Selecting from crystals that contain gallium by maximum zone-centre phonon frequency without LO shift

Calculations with SevenNet-l3i5 in SevenNet 0.13.0 were made, one candidate at a time, to find which of 12 crystals that contain gallium reached a maximum zone-centre phonon frequency without LO shift of 553 cm⁻¹, within 20 cm⁻¹.

The volume per atom of each candidate was already known from earlier calculations and is listed below.

| candidate | structure | volume per atom (Å³) |
|---|---|---|
| GaNi | CsCl type | 12.37 |
| ZnGaCu2 | P4/mmm | 13.39 |
| LiGa2CuSe4 | I-4 | 23.19 |
| Sc2GaInO6 | P-3m1 | 12.63 |
| GaCuSO | P3m1 | 15.25 |
| Al2GaInO6 | Cm | 11.18 |
| YGaO3 | R-3c | 11.39 |
| Ga2O3 | P-3m1 | 11.16 |
| ZnGa2O4 | spinel | 10.81 |
| Ga6InSb5P2 | R3m | 27.51 |
| ScAl2Ga2N5 | R3m | 11.91 |
| Al4GaBi3O12 | R3 | 10.91 |

For crystals that contain gallium, a larger volume per atom had mostly coincided with a lower maximum zone-centre phonon frequency without LO shift in earlier results, so candidates were selected with this in mind.

The first candidate was Ga6InSb5P2, whose maximum zone-centre phonon frequency without LO shift came out as 331 cm⁻¹.

To bring the value up, the search moved to a smaller volume per atom: LiGa2CuSe4, with 23.19 Å³, gave 333 cm⁻¹.

The result was too low. A candidate with a smaller volume per atom was therefore chosen, GaCuSO at 15.25 Å³, and it gave 376 cm⁻¹.

As the result lay below the target, ZnGa2O4 was taken next for its smaller volume per atom of 10.81 Å³, and it gave 646 cm⁻¹.

From the last two results, a straight line suggested a volume per atom of about 12.34 Å³. Among those left, GaNi was nearest at 12.37 Å³, and its result was 189 cm⁻¹.

A linear estimate from the last two results put the target near a volume per atom of 11.13 Å³. The closest remaining candidate was Ga2O3 (11.16 Å³), which gave 544 cm⁻¹.

With this result the crystal being looked for had been found, after six runs.